Question: at which share of Br replaced by H does the maximum zone-centre vibration frequency of KBr (rock salt) reach 476 cm⁻¹, within 30 cm⁻¹? Calculations with PBEsol in VASP answer it. The calculations can be done at 0, 25, 50, 75 and 100 % and at no other setting.

First run: 100 %, giving 651 cm⁻¹. A value that is too high at an end setting leaves one direction open. The search takes that direction. 75 % gives 492 cm⁻¹. This lies within the tolerance. The search ends.